Which of 14 crystals of four elements has a mean nearest-neighbour distance of 2.0518 Å, within 0.0300 Å? To answer this, we run AM05 calculations in VASP 6.6.1, one candidate at a time. For every candidate, the mean atomic mass is already known. The table shows these values.

| candidate | structure | mean atomic mass (u) |
|---|---|---|
| WMoSiC | P3m1 | 80 |
| SrZnAl2As | P3m1 | 56 |
| HfCo6Si2Ge4 | P-6m2 | 68 |
| NbMoSi2Ge2 | Cm | 65 |
| ZrTiPb2O6 | P4mm | 65 |
| TaNbIrRu5 | Pmm2 | 121 |
| InTlSeS | R3m | 108 |
| InAgSeS | R3m | 83 |
| HfTi2MoSi4 | Pm | 60 |
| TaNbGaCo3 | P-6m2 | 87 |
| K2Zn2CO | P-6m2 | 39 |
| Zn2AlCuS4 | I-42m | 44 |
| ScAl2GaN4 | P4/mmm | 28 |
| K2BaGeO4 | I-4 | 44 |

The choice follows a trend from earlier results. In crystals of four elements, the mean nearest-neighbour distance is mostly larger when the mean atomic mass is higher. We start with InAgSeS, whose mean nearest-neighbour distance comes out at 2.7101 Å. This is above the target, so we pick a crystal with a lower mean atomic mass next: ScAl2GaN4, with a mean atomic mass of 28 u. It gives 2.0392 Å. That is close enough to 2.0518 Å, and the search ends with this crystal.